**Mercury-doped crystals selected by their change in volume per atom**

One by one, 8 mercury-doped crystals are calculated with PBEsol in VASP 6.6.1, with the goal of finding a change in volume per atom of 1.7 % within 0.1 %. Each candidate's distance to the site's neighbours is known from earlier calculations. These values are shown below.

| candidate | crystal structure | defect | mean distance to neighbours (Å) |
|---|---|---|---|
| GaInTe2 | R-3m | Hg-doped, cell of 28 atoms | 3.03 |
| ScAl2InS6 | R3 | Hg-doped, cell of 40 atoms | 2.84 |
| AlIn3S6 | R3 | Hg-doped, cell of 30 atoms | 2.85 |
| LuAl3O6 | R3 | Hg-doped, cell of 40 atoms | 2.27 |
| Al3GaO6 | R3 | Hg-doped, cell of 40 atoms | 2.23 |
| GaInAsP | P3m1 | Hg-doped, cell of 32 atoms | 2.56 |
| Ga4InSb5 | R3m | Hg-doped, cell of 30 atoms | 2.75 |
| Ti4C3 | R-3m | Hg-doped, cell of 28 atoms | 2.38 |

The choice of candidates is guided by earlier results for mercury-doped crystals, in which a larger distance to the site's neighbours usually came with a smaller change in volume per atom. For Hg-doped AlIn3S6, the first candidate, the calculated change in volume per atom is 0.2 %. Since the value is too low, we move to a crystal with a smaller distance to the site's neighbours, namely Hg-doped Ti4C3 at 2.38 Å. Its result is 1.6 %. This crystal is therefore the one being looked for, and the search stops.